**Finding the pressure that gives K3Sb (P6_3/mmc) a target volume per atom**

For K3Sb (P6_3/mmc), we search for the pressure that gives a volume per atom of 35.80 Å³ within 0.40 Å³, using r2SCAN in VASP 6.6.1. For this question, the data set offers runs at 0, 1.5, 3 and 4.5 GPa and nowhere else.

A first run at 0 GPa returns 43.05 Å³. So far the result is too high. Because pressure lowers the volume per atom, the next run uses 1.5 GPa and obtains 39.22 Å³. A linear estimate from the last two runs puts the target near 2.8 GPa. We run at 3 GPa, the closest setting available, and obtain 36.63 Å³. The result approaches the target but stops short, so we push on to 4.5 GPa and get 34.68 Å³. Between 3 GPa and 4.5 GPa the result passes the target of 35.80 Å³, but both values stay outside the tolerance and no further setting is available. The best result is 36.63 Å³, at 3 GPa. A straight line through the two results reaches the target at about 3.6 GPa.